Runs with PBE in VASP are used to locate the biaxial strain in the (0001) plane at which the density of ZnSnO3 (R32) equals 6.65 g/cm³, within 0.02 g/cm³. The calculations can be done at -2.4, -1.2, 0, +1.2 and +2.4 % and at no other settings.

First run at 0 %: 6.48 g/cm³. With the value too low, −2.4 % is taken next, since stretching a crystal usually lowers its density. Obtained: 6.66 g/cm³. The target was 6.65 g/cm³, and this result is within tolerance. Done.